## Which of the crystals of space group P-3m1 has the wanted density

Which of 13 crystals of space group P-3m1 comes to a density of 17.01 g/cm³, give or take 0.30 g/cm³? To find out, AM05 calculations in SIESTA are run for one candidate at a time.

For each candidate, the table gives the mean atomic mass, which is known in advance.

```
candidate   mean atomic mass (u)
SrAl2Si2                    39.6
Ge3SeS2                     60.2
Sc3AuPt2                   120.3
Mg2ZnTe3                    82.8
LiYCu2P2                    47.5
Ga3Ag2                      85.0
Sb2O3                       58.3
Sc2GaInS6                   46.7
AgAu3                      174.7
CoNiTe4                    104.7
NiCuSb2                     91.4
Cu5AuSn6                   102.2
BaSr2Ti3O9                  40.0
```

Earlier results for crystals of space group P-3m1 show that those with a higher mean atomic mass mostly have a higher density, and this guides the choice of candidates. The crystal Cu5AuSn6 comes first, and its density turns out to be 8.86 g/cm³. As the result is too low, the search moves to a higher mean atomic mass and takes AgAu3 (174.7 u), which comes out at 17.17 g/cm³. The result lies within the allowed deviation from the target, and this crystal ends the search.